This entry follows a search through 14 crystals of three elements for a formation energy of -0.6656 eV/atom, within 0.0400 eV/atom. Each candidate is calculated in turn with PBE, using VASP. For each candidate, the mean atomic mass is already available:

```json
[
  {"candidate": "Zr9Fe2P4 (P4/mbm)", "mean atomic mass (u)": 70.4},
  {"candidate": "Li2HfF6 (P-31m)", "mean atomic mass (u)": 34.0},
  {"candidate": "InPb2N (P6_3/mmc)", "mean atomic mass (u)": 135.8},
  {"candidate": "Ga4Ni5Ge (Cmcm)", "mean atomic mass (u)": 64.5},
  {"candidate": "CdFeO2 (I4_122)", "mean atomic mass (u)": 50.1},
  {"candidate": "Mg2SeS (R3m)", "mean atomic mass (u)": 39.9},
  {"candidate": "V6OsGe (Pm-3)", "mean atomic mass (u)": 71.1},
  {"candidate": "Ge2SeS (Pmmn)", "mean atomic mass (u)": 64.1},
  {"candidate": "ErNiGe3 (Cmmm)", "mean atomic mass (u)": 88.8},
  {"candidate": "ZnCu2O3 (Immm)", "mean atomic mass (u)": 40.1},
  {"candidate": "Nb3VN4 (R-3m)", "mean atomic mass (u)": 48.2},
  {"candidate": "NaPdSi2 (Cmcm)", "mean atomic mass (u)": 46.4},
  {"candidate": "IrMoO5 (Amm2)", "mean atomic mass (u)": 52.6},
  {"candidate": "Ta4WC5 (R-3m)", "mean atomic mass (u)": 96.8}
]
```

In earlier results for crystals of three elements, the ones with a higher mean atomic mass have mostly had a higher formation energy too. We use this to pick the next candidate.

Starting with NaPdSi2, we get -0.2234 eV/atom. The result is above the target, so the next candidate should have a lower mean atomic mass. Li2HfF6, with 34.0 u, comes out at -3.4839 eV/atom. Too low. We move to a higher mean atomic mass and try ZnCu2O3 (40.1 u), which gives -0.6908 eV/atom. This crystal is the one we were after, and the search ends.